For Ba2LaNbO6 (C2/m), the strain along [100] under uniaxial stress was varied to bring the maximum zone-centre phonon frequency without LO shift to 743.5 cm⁻¹, within 0.5 cm⁻¹. Each run was a PET-MAD-S 1.6 calculation in UPET 0.3.1. For this question, the available settings were -2, -1, 0, +1 and +2 %, and each run used one of these values.

A first run was made at 0 %. It gave 746.0 cm⁻¹. The value was above the target. Since one run could not show the direction, a second run was made at −2 %, which gave 751.6 cm⁻¹. A straight line through the last two runs reached the target at about +0.9 %. The nearest available setting was +1 %, which gave 743.5 cm⁻¹. With 743.5 cm⁻¹ at +1 %, the target was met after three runs.

For reference, the runs from this section were collected in the following table in the order they were made.

```
strain (%)  max. phonon at Γ, no LO shift (cm⁻¹)
0                                          746.0
−2                                         751.6
1                                          743.5
```